We are looking for a crystal with a degree of spin polarisation near the Fermi level of 10.6 %, within 0.8 %, among 8 crystals of space group P-6m2. The degree of spin polarisation near the Fermi level of each candidate is calculated with PBEsol in CP2K, one by one. The atomic positions and cell shapes come from an earlier relaxation with PBE+D3(BJ). Each candidate's mean atomic mass is known in advance, as the table shows:

```
candidate  mean atomic mass (u)
TaVS4                        60
TaMnS4                       61
ReTeS                       115
TaVSe4                       91
VWSe4                        92
ReTeSe                      131
VWS4                         61
VTeSe                        86
```

For crystals of space group P-6m2, earlier results show that mean atomic mass and degree of spin polarisation near the Fermi level tend to move in opposite directions: a higher mean atomic mass mostly means a lower degree of spin polarisation near the Fermi level. We use this to pick the next candidate.

Our first calculation, for VWS4, gives 30.9 %.

The result is above the target, so we turn to a crystal with a higher mean atomic mass, namely ReTeSe (131 u), which gives 10.7 %.

That matches the target of 10.6 %, so this crystal is the one the search was after.